**A search for a given Debye temperature among crystals of space group I4/mmm**

The goal is a Debye temperature of 169.60 K, within 10.00 K. There are 11 crystals of space group I4/mmm to choose from, and each is calculated with MACE-MPA-0 in MACE only when needed. Before starting, look at the volume per atom of the candidates, which earlier calculations provide:

| candidate | volume per atom (Å³) |
|---|---|
| Co3Pd2 | 12.932 |
| ZrNb2CN2 | 11.650 |
| In3Te2S | 29.031 |
| Na2Li4MnCl8 | 20.698 |
| Al6Cu2Ru | 16.510 |
| Ba4ZrHfTi2O12 | 14.162 |
| SrGa2Pd2 | 20.861 |
| Sn4PbSe5 | 28.174 |
| TaW3Si8 | 13.667 |
| FeCoNi4Pt6 | 13.565 |
| Fe2Pd3Pt2 | 14.640 |

The choice is guided by earlier results for crystals of space group I4/mmm, where a lower Debye temperature is mostly found together with a larger volume per atom.

We start with TaW3Si8. Its Debye temperature comes out as 602.52 K. The result is too high, so the search moves to a larger volume per atom. For In3Te2S, with 29.031 Å³, the value is 168.04 K. The search among the candidates therefore ends with this crystal, whose result lies within the tolerance.